Matching a required minimum direct gap within a set of crystals of space group P3m1

Our goal is a crystal with a minimum direct gap of 2.2 eV, allowing 0.1 eV either way. There are 11 crystals of space group P3m1 to choose from, and each calculation, done with PBE0 in PySCF 2.15.1, covers one of them. The structures used here were relaxed beforehand with PBEsol. To guide the choice, we use the mean atomic mass, which is known for all candidates:

| candidate | mean atomic mass (u) |
|---|---|
| AlIn2SbAs2 | 88.04 |
| YInN2 | 57.94 |
| GaAlAs2 | 61.64 |
| AlB2PN2 | 17.93 |
| Cd4TeSeS2 | 90.04 |
| InB2PN2 | 32.57 |
| GaB2PN2 | 25.06 |
| ScAlBN3 | 20.79 |
| Zn2CdHgSe4 | 94.96 |
| LiAlS2 | 24.51 |
| AlIn2As3 | 80.23 |

For crystals of space group P3m1, earlier results show the mean atomic mass and the minimum direct gap mostly moving in opposite directions, so a higher mean atomic mass suggests a smaller minimum direct gap. That guides our choice.

Starting with Cd4TeSeS2, we get 1.3 eV. Since the result is too low, GaAlAs2 comes next. Its mean atomic mass of 61.64 u is lower. The calculation gives 2.2 eV. So this crystal is the one we were looking for.